Using PBEsol in VASP 6.6.1, candidates from 16 films with (111) faces that contain cobalt are calculated one after the other until one has a density of states near the Fermi level within 0.050 states/eV per atom of 1.749 states/eV per atom. Mean nearest-neighbour distances for each candidate, from earlier calculations:

```
candidate	crystal structure	film	mean nearest-neighbour distance (Å)
TaCo2Si3(111)	–	12 Å, Ta at the surface	2.3096
CoCu(111)	–	8 Å, Co at the surface	2.4926
CoRu(111)	–	8 Å, Ru at the surface	2.4436
Co3Cu2Si4(111)	–	9 Å, Cu at the surface	2.2504
Co3W2Si4(111)	–	9 Å, W at the surface	2.3052
Fe7Co2(111)	–	7 Å, Co at the surface	2.3298
Co2CuSi3(111)	–	12 Å, Cu at the surface	2.2677
CoPt(111)	–	8 Å, Pt at the surface	2.4205
Co(111)	fcc	8.0 Å	2.3894
TiCo3(111)	Cu3Au type	6.1 Å	2.4724
V2Co3Si4(111)	–	9 Å, V at the surface	2.2933
CoAg(111)	–	8 Å, Ag at the surface	2.4080
TaCo3(111)	Cu3Au type	6.2 Å	2.4871
Ta2Co3Si4(111)	–	9 Å, Ta at the surface	2.3130
CoPd(111)	–	8 Å, Pd at the surface	2.4173
CoSi2(111)	fluorite	12.3 Å	2.2808
```

Among films with (111) faces that contain cobalt, a larger mean nearest-neighbour distance has mostly gone with a higher density of states near the Fermi level in earlier results, so the choice is made with that in mind. Starting with Fe7Co2(111), the result is 1.107 states/eV per atom. With the value too low, CoRu(111) comes next for its larger mean nearest-neighbour distance of 2.4436 Å, and it gives 1.534 states/eV per atom. Too low. Next is TaCo3(111), which has a larger mean nearest-neighbour distance (2.4871 Å), giving 1.767 states/eV per atom. That meets the target: TaCo3(111) comes out at 1.767 states/eV per atom. Total: three runs.